Which of 12 crystals that contain aluminium has a formation energy of -0.468 eV/atom, within 0.030 eV/atom? The formation energy is calculated for one candidate at a time with PBEsol in VASP 6.6.1.

Earlier calculations provide the volume per atom for every candidate, as given in the following table.

```
candidate,volume per atom (Å³)
AlInAg2Te4 (I-4),31.4
YAlB2N4 (R3m),9.5
Al2InN3 (P-3m1),9.7
Al2Ga3InSb6 (P31m),29.8
Al6Cu2Ru (Cmcm),16.1
AlGaIn2Se6 (P-6m2),24.3
Hf3Nb3Al6C10 (P-3m1),11.4
AlNiCu2 (R3m),11.9
NaScAl4 (Pm),19.1
Sr3AlN3 (P6_3/m),18.8
Al2Cu (I4/mcm),14.5
ScZn2Al3O8 (R-3m),10.0
```

Among crystals that contain aluminium, a larger volume per atom has in earlier results mostly gone together with a higher formation energy. The search makes use of this tendency.

1. The first candidate is AlNiCu2, with a formation energy of -0.103 eV/atom.
2. Being too high, the last result points to a smaller volume per atom. YAlB2N4, with 9.5 Å³, is calculated next and gives -0.729 eV/atom.
3. On a linear estimate from the last two results, a volume per atom of roughly 10.5 Å³ is required. The nearest remaining candidate is ScZn2Al3O8, at 10.0 Å³, which yields -2.769 eV/atom.
4. The result for ScZn2Al3O8 moved away from the target, contrary to the rule of thumb, so volume per atom is not all that matters. The search continues. Being too low, the last result points to a larger volume per atom. Hf3Nb3Al6C10, with 11.4 Å³, is calculated next and gives -0.484 eV/atom.

This candidate satisfies the target within the tolerance, which completes the search after four runs.